# The band gap of HfCdB2O6 (R-3) and the pressure needed to hit the target

The question was what pressure brings the band gap of HfCdB2O6 (R-3) to 4.26 eV, give or take 0.02 eV. I searched for the answer with PBE in CP2K 2026.2. The atomic positions and cells were taken from a prior PBEsol relaxation. Of all the settings, only 0, 1.5, 3, 4.5 and 6 GPa are open to me for runs.

I started at 0 GPa and got 4.02 eV.

The value from my first run was too low, and that run had used the last setting available in that direction. That left one side only, so I tried 3 GPa and got 4.18 eV.

From a linear estimate based on the last two results, the target should lie near 4.5 GPa. I ran the closest available setting, 4.5 GPa, and got 4.26 eV.

That falls within the tolerance, so I did not need further runs. It took three runs in all.